We require a crystal, from 13 crystals of space group Imm2, whose maximum zone-centre phonon frequency without LO shift is 472 cm⁻¹ (tolerance 20 cm⁻¹). Each candidate is calculated in turn with UPET at the PET-OMat-S level. Values of mean nearest-neighbour distance from earlier calculations are available for all candidates and are given here.

| candidate | mean nearest-neighbour distance (Å) |
|---|---|
| ZrMoP2 | 2.519 |
| CrFeTe2 | 2.679 |
| GaFe2N3 | 1.861 |
| V4Co4N | 2.030 |
| AlGa4SbAs4 | 2.517 |
| VNiAg | 2.573 |
| MgHg2Te2Se | 2.759 |
| Eu2MnCrBi4 | 3.121 |
| In5As2P3 | 2.599 |
| AlIn2As3 | 2.547 |
| Al2In3Sb3P2 | 2.633 |
| Hf3SiO4 | 2.223 |
| NaNO2 | 1.580 |

Among crystals of space group Imm2, a larger mean nearest-neighbour distance has generally gone with a lower maximum zone-centre phonon frequency without LO shift in earlier results, and the search is steered accordingly.

Starting with NaNO2, the maximum zone-centre phonon frequency without LO shift comes out at 1307 cm⁻¹. The value exceeds the target. We therefore moved to MgHg2Te2Se, whose mean nearest-neighbour distance is larger at 2.759 Å, and obtained 250 cm⁻¹. From the last two results, a linear estimate puts the target at a mean nearest-neighbour distance of roughly 2.511 Å. Among those left, AlGa4SbAs4 is nearest with 2.517 Å. It yielded 358 cm⁻¹. The last two results, joined by a straight line, point to a mean nearest-neighbour distance of about 2.262 Å. Hf3SiO4, with 2.223 Å, is the closest remaining candidate and gives 464 cm⁻¹. This is the crystal sought, and the search ends after four runs.